Question: at which strain along [100] under uniaxial stress does the volume per atom of Si3GeSnC3 (Cm) reach 13.85 Å³, within 0.01 Å³? We answer this with PBEsol calculations in VASP 6.6.1. Only the settings 0, +1, +2 and +3 % are available for runs.

We start at 0 %. The result is 13.77 Å³. The last result is too low. The relevant physics is that stretching a crystal usually gives it more volume. +2 % lies on the side this suggests. Its result is 13.93 Å³. A straight line through the last two runs reaches the target at about +1.0 %. The nearest available setting is +1 %, which gives 13.85 Å³. This matches 13.85 Å³ within the tolerance. No further runs are needed.

Below is a record of each run. The first row is the first run made.

```
strain (%)  volume per atom (Å³)
0                          13.77
2                          13.93
1                          13.85
```